### Selecting a crystal by shear modulus from a set of crystals of space group R3c

Which of 8 crystals of space group R3c has a shear modulus of 90 GPa, to within 2 GPa? We calculate the shear modulus for one candidate at a time, using MACE-MPA-0 in MACE.

From earlier calculations we have the mean nearest-neighbour distance for each candidate. These values are shown below.

| candidate | mean nearest-neighbour distance (Å) |
|---|---|
| AlInS3 | 2.4320 |
| AlInSe3 | 2.6004 |
| DyGaO3 | 2.0215 |
| AlFeO3 | 1.9167 |
| ScAlO3 | 1.9281 |
| MnSnO3 | 2.0909 |
| AlInO3 | 1.9475 |
| NaNbO3 | 2.0153 |

Earlier results for crystals of space group R3c show that mean nearest-neighbour distance and shear modulus mostly move in opposite directions, so that a larger mean nearest-neighbour distance tends to go with a smaller value of shear modulus. We use this to guide the choice among the candidates.

1. Beginning with AlInS3, we find 32 GPa.
2. Since the result is too low, we choose ScAlO3, whose mean nearest-neighbour distance of 1.9281 Å is smaller. The calculation gives 103 GPa.
3. A linear estimate from the last two points places the target at a mean nearest-neighbour distance of roughly 2.0204 Å. We therefore take DyGaO3 (2.0215 Å), the nearest of those left, and obtain 63 GPa.
4. If the last two results are joined by a straight line, the target falls at a mean nearest-neighbour distance of about 1.9585 Å. The remaining candidate closest to this is AlInO3, with 1.9475 Å, and we find 91 GPa.

This crystal is therefore the one we were looking for.